Search over biaxial strain in the (0001) plane for a chosen mean nearest-neighbour distance of ZrN (NiAs type)

I want the biaxial strain in the (0001) plane that brings the mean nearest-neighbour distance of ZrN (NiAs type) to 2.3081 Å, within 0.0030 Å, and I find it through PET-MAD-S 1.6 calculations in UPET. Runs are possible at -3, -1.5, 0, +1.5 and +3 %, and at no settings outside this list.

My first run is at 0 % and gives 2.2938 Å. So far the result has been too low. Stretching a crystal usually moves its atoms apart, which is why I chose +3 % for the next run. The result was 2.3255 Å. A linear estimate from the last two runs puts the target near +1.4 %, so I run at +1.5 %, the closest setting available. It gives 2.3096 Å. That is within the tolerance, so the search stops here.